Our question: at what biaxial strain in the (0001) plane does the density of CoNi3Si4 (R3) reach 6.597 g/cm³, within 0.005 g/cm³? We answer it with MACE-MPA-0 calculations in MACE. The available settings are -1.5, -1, -0.5 and 0 %. No values in between can be computed here.

Run one, at 0 %, gives 6.526 g/cm³.

We are too low at the moment. Recall that stretching a crystal usually lowers its density. This points us to -1 %, which gives 6.594 g/cm³.

This is within the tolerance, and the search ends. In total we made two runs.